This memo sets out a search for the share of Cl replaced by Br giving NaCl (rock salt) an effective hole mass of 1.148 mₑ within 0.020 mₑ, using rSCAN calculations in GPAW. Runs are limited to 0, 25, 50, 75 and 100 %, and no intermediate settings are available.

A first calculation at 75 % yields 1.096 mₑ.

This is too low, and a single run does not show which way to go, so a second run was made at 50 %. It gives 1.141 mₑ. This is within tolerance of the target, so the search ends after two runs.